Among 10 crystals of space group C2, the aim is one with a band gap of 1.50 eV, give or take 0.10 eV. The band gap is calculated with r2SCAN in GPAW for one candidate after another. These values rest on structures that had already been relaxed with a different method, PBE.

Already on hand for all candidates is the mean atomic mass, given below.

| candidate | mean atomic mass (u) |
|---|---|
| ScInSi2O7 | 29.8 |
| SnCO4 | 32.5 |
| TiNbSi2Ge2 | 57.0 |
| GaInAsP | 72.6 |
| ZnGa4HgS8 | 57.2 |
| In2Cu2Te3S | 96.4 |
| Al2Cu2Se3S | 56.3 |
| GeTe4C | 99.2 |
| Al5Sb2As2P | 55.9 |
| Au2AsPO8 | 52.3 |

Earlier results for crystals of space group C2 show that those with a higher mean atomic mass mostly have a smaller band gap, which helps guide the choice.

1. A calculation for GaInAsP opens the search and yields 0.55 eV.
2. Below the target, then. Next in line is Al5Sb2As2P, chosen for its lower mean atomic mass of 55.9 u, and it gives 1.56 eV.

This is the crystal the search was looking for, found after two runs.